We want to find the share of N replaced by P at which AlGa2N3 (I-4m2) has a lattice parameter a of 3.5057 Å, give or take 0.0300 Å. The runs use PET-OMAD-S+D3(BJ) in UPET 0.3.1. The settings available for a run are 0, 16.7, 50, 83.3 and 100 %, and nothing in between.

Running at 83.3 % first, we obtain 3.7069 Å.

We are above the target, but one run does not give us a slope. At 100 %, the next run gives 3.8197 Å.

A linear estimate from the last two runs suggests 54 %. The nearest setting on offer is 50 %, and it gives 3.4923 Å.

This meets the target within the tolerance. The search took three runs in total.